Search over biaxial strain in the (001) plane for a chosen density of Al2InN3 (Cmc2_1)

Calculations with MACE-MPA-0 in MACE are used to find the biaxial strain in the (001) plane at which Al2InN3 (Cmc2_1) has a density of 4.93 g/cm³, within 0.01 g/cm³. Calculations can be performed at -1.5, 0, +1.5 and +3 % only.

The initial run is made at 0 % and gives 4.82 g/cm³. The result is too low, and because stretching a crystal usually lowers its density, the search moves to −1.5 %. This run gives 4.92 g/cm³. This is within the tolerance of the target, and the search ends after two runs.